For GaInSnO5 (P2/m), the biaxial strain in the (001) plane is to be found at which the density comes to 6.29 g/cm³, with a tolerance of 0.01 g/cm³. The runs are done with PET-MAD-S 1.6 in UPET. Runs can be performed at the following settings only: -4.5, -3, -1.5 and 0 %.

A first run at 0 % gives 6.20 g/cm³.

Because stretching a crystal usually lowers its density, a value that is too low indicates on which side the next setting should lie. The setting -1.5 % was taken and yielded 6.29 g/cm³.

The result lies close enough to the target, and no further runs are needed. In total, two runs were made.